Which of 12 crystals of space group I-4m2 has a mean nearest-neighbour distance of 2.64 Å, within 0.03 Å? We answer this by calculating one candidate at a time with PET-MAD-S 1.6+D3(BJ) in UPET 0.3.1.

Before the search, the mean atomic mass of each candidate is available. The values are these:

```
candidate	mean atomic mass (u)
Al3As2P	44
In5SbP4	82
YNbO4	41
Ga3In2Sb5	105
Mg3Te2S	60
Au2BrCl	127
YSc2InN4	44
MgScS2I	52
Cd5TeSe4	101
SiGeO4	27
Al2In3Sb5	101
Ti3Si4SnS16	37
```

The choice is guided by earlier results for crystals of space group I-4m2. In those, crystals with a higher mean atomic mass mostly show a larger mean nearest-neighbour distance.

The first candidate is SiGeO4. Its mean nearest-neighbour distance comes out as 1.78 Å. Too low. The next candidate should have a higher mean atomic mass, so we take Ga3In2Sb5, whose mean atomic mass is 105 u. Result: 2.69 Å. We are above the target and go to a lower mean atomic mass: the calculation for Cd5TeSe4, with a mean atomic mass of 101 u, yields 2.66 Å. The search is complete: this is the crystal we were after, found after three runs.